Our goal was a mean nearest-neighbour distance of 2.2655 Å, within 0.0030 Å, for Zr3Hf2N5 (C2/m). The question was which biaxial strain in the (010) plane gave this, and we found out by calculation with PET-OMat-S in UPET. We could only run calculations at -2.4, -1.2, 0, +1.2 and +2.4 %, so we limited the search to these settings.

As a starting point we chose 0 %. The result was 2.2496 Å. We were too low at this stage. Since stretching a crystal usually moves its atoms apart, we moved to +1.2 %, on the side that should correct this. That run gave 2.2579 Å.

A linear estimate from the last two runs put the target near +2.3 %. We used +2.4 %, the closest setting we could take, and obtained 2.2674 Å. That result fell within the tolerance of the target, and we ended the search after three runs.